### A target mean nearest-neighbour distance among crystals of space group C2/c

Goal: a mean nearest-neighbour distance of 2.322 Å, within 0.030 Å, among 10 crystals of space group C2/c. Method: SevenNet-0 in SevenNet, applied to one candidate after another.

For each candidate, the mean atomic mass is already known:

```
candidate,mean atomic mass (u)
SiO2,20.03
MgTiO3,24.03
MgSiO3,20.08
TiSiGe,49.53
SnO2,50.24
CO2,14.67
LaScHf2O7,59.35
BiSbO4,65.79
GeO2,34.88
FeAs4,71.11
```

The trend holds within crystals of space group C2/c. Earlier results link a higher mean atomic mass to a larger mean nearest-neighbour distance in most cases. So the mean atomic mass guides the choice.

The first candidate is CO2. Its mean nearest-neighbour distance comes out as 1.381 Å. The last result is too low. So the next candidate has a higher mean atomic mass: FeAs4, at 71.11 u. It gives 2.309 Å. The target was 2.322 Å. This crystal meets it, so the search stops here.